### Picking a crystal from crystals that contain oxygen to match a set minimum direct gap

Here I look among 8 crystals that contain oxygen for one with a minimum direct gap of 8.8 eV within 0.2 eV, calculating each candidate in turn with mBJ in VASP. I took the crystal structures from earlier relaxations with PBEsol. The mean atomic mass of each candidate is already known and listed below.

| candidate | structure | mean atomic mass (u) |
|---|---|---|
| AlGaAg2O4 | C2/m | 47.06 |
| ScAl2BiO6 | R3 | 40.39 |
| Ge3SnO8 | C2/m | 38.72 |
| BaSrTi2O6 | P4/mmm | 41.67 |
| NiCO3 | R-3c | 23.74 |
| Ca5Se4O | I4/mmm | 53.23 |
| CaSO4 | P6_222 | 22.69 |
| Si2CO6 | C2 | 18.24 |

I choose using a trend from earlier results for crystals that contain oxygen: where the mean atomic mass is higher, the minimum direct gap is mostly smaller. My first choice is Ca5Se4O, which gives 2.7 eV. Too low. I move to a lower mean atomic mass and choose CaSO4 (22.69 u), which gives 8.8 eV. This crystal is the answer, and I need no further candidates.